Problem: at which share of Au replaced by Ag does the volume per atom of MgAu (CsCl type) reach 17.470 Å³, within 0.030 Å³? I answer this with r2SCAN calculations in VASP 6.6.1. For the calculations, I am limited to 0, 25, 50, 75 and 100 %.

I start at 50 %, which gives 17.610 Å³. This is too high, and one run does not tell me which way to go, so I try 100 %. It gives 17.953 Å³.

A linear estimate from the last two runs puts the target at about 30 %. I use the nearest setting, 25 %, and obtain 17.485 Å³. The result lies within the tolerance, and I end the search.